At which pressure does the density of GaInP2 (P3m1) reach 4.54 g/cm³, within 0.01 g/cm³? Calculations with PET-OMat-S+D3(BJ) in UPET answer this. Runs can only be done at 0, 0.5, 1 and 1.5 GPa. Nothing in between is available.

A first run at 0.5 GPa gives a value of 4.51 g/cm³. The value so far is too low. Since pressure raises the density, the next run moves to 1 GPa, which gives 4.54 g/cm³. This meets the tolerance, which ends the search after two runs.